**Finding the strain along [0001] under uniaxial stress at which Al3GaS6 (R3) has a desired minimum direct gap**

Using GPAW with HSE06@PBE, we searched for the strain along [0001] under uniaxial stress that brought the minimum direct gap of Al3GaS6 (R3) to 2.789 eV, within a tolerance of 0.010 eV. The crystal structures had been relaxed with PBE before these calculations. Only the settings 0, +0.75, +1.5 and +2.25 % were available for the calculations.

The search began at +0.75 %, which gave 2.952 eV. With the value above the target and only one run available, the direction was unknown. A second run at 0 % gave 3.027 eV.

Drawing a straight line through the last two points gave an estimate of about +2.38 %. The nearest available setting was +2.25 %, which gave 2.790 eV. This value fell within the tolerance, so the search was concluded after three runs.